This section looks for a maximum zone-centre phonon frequency without LO shift of 233.6 cm⁻¹, within 10.0 cm⁻¹, among 10 crystals that contain gallium. We compute the maximum zone-centre phonon frequency without LO shift of each candidate separately, with PET-OMAD-S in UPET 0.3.1. The following table lists the mean nearest-neighbour distance of the candidates. All values come from earlier calculations.

\begin{tabular}{lr}
\hline
candidate & mean nearest-neighbour distance (Å) \\
\hline
GaMo3 (Pm-3n) & 2.5277 \\
VGaS4 (Cmmm) & 2.3175 \\
Ga5InP6 (P3m1) & 2.3740 \\
GaCu6Sn (Pmm2) & 2.5644 \\
TaGaNi2 (Heusler) & 2.5570 \\
Ga4Te3Se3 (Pm) & 2.5083 \\
GaBiS3 (R3c) & 2.4474 \\
Ga3AsPN (P3m1) & 2.1786 \\
Sc2Ga2InN5 (C2/m) & 2.1524 \\
YGaSbP (Pmm2) & 2.5362 \\
\hline
\end{tabular}

Earlier results for crystals that contain gallium show that those with a larger mean nearest-neighbour distance mostly have a lower maximum zone-centre phonon frequency without LO shift. This guides the choice of candidate.

1. The search begins with Ga3AsPN, which gives a maximum zone-centre phonon frequency without LO shift of 550.6 cm⁻¹.
2. This lies above the target. We therefore try GaMo3, whose mean nearest-neighbour distance is larger, at 2.5277 Å. Its result is 265.5 cm⁻¹.
3. The value exceeds the target. A larger mean nearest-neighbour distance is called for. GaCu6Sn has 2.5644 Å and gives 232.0 cm⁻¹.

The crystal matches the target within the tolerance. The search ends.